Target: volume per atom of BaSnO3 (R-3) equal to 14.892 Å³, within 0.100 Å³. The pressure needed is found from r2SCAN calculations in VASP. The available settings are limited to 0, 5, 10, 15 and 20 GPa.

The search begins at 15 GPa, which gives 14.255 Å³. Because pressure lowers the volume per atom, and the value obtained so far is too low, the search was moved to 5 GPa. This run gave 15.494 Å³. A straight line through the last two runs reaches the target at about 9.9 GPa. The nearest available setting, 10 GPa, gives 14.857 Å³. This meets the target of 14.892 Å³ within the tolerance. No further runs were made.

The table below lists each run described above, in the sequence in which it was made.

| pressure (GPa) | volume per atom (Å³) |
|---|---|
| 15 | 14.255 |
| 5 | 15.494 |
| 10 | 14.857 |